### Finding the right biaxial strain in the (100) plane for a chosen mean nearest-neighbour distance in Ba2HfTiO6 (P4/mmm)

The goal is a mean nearest-neighbour distance of 2.176 Å for Ba2HfTiO6 (P4/mmm), give or take 0.002 Å. The question is what biaxial strain in the (100) plane gets there. We use PBEsol calculations in VASP to find out. Runs were possible at a fixed set of settings only. These were -1.5, -0.75, 0, +0.75 and +1.5 %.

The search begins at +1.5 %, with a result of 2.182 Å. It is known that stretching a crystal usually moves its atoms apart. With the value too high, the search turns to +0.75 %. The result there is 2.177 Å. That is within the tolerance, and the search ends.